### Search over biaxial strain in the (100) plane for the mean nearest-neighbour distance of Zr2Hf3N5 (Immm)

Looking for the biaxial strain in the (100) plane that gives Zr2Hf3N5 (Immm) a mean nearest-neighbour distance of 2.2704 Å (within 0.0010 Å). Using PBE in VASP 6.6.1. Settings are limited to -2, -1, 0, +1 and +2 %. Other values cannot be run.

Run 1, at −2 %, gives 2.2346 Å. The result is too low. From physics, stretching a crystal usually moves its atoms apart. So the search goes to 0 %. It gives 2.2667 Å. Closer, still short. Further to +1 %. Result: 2.2699 Å. That is within the tolerance. We stop here.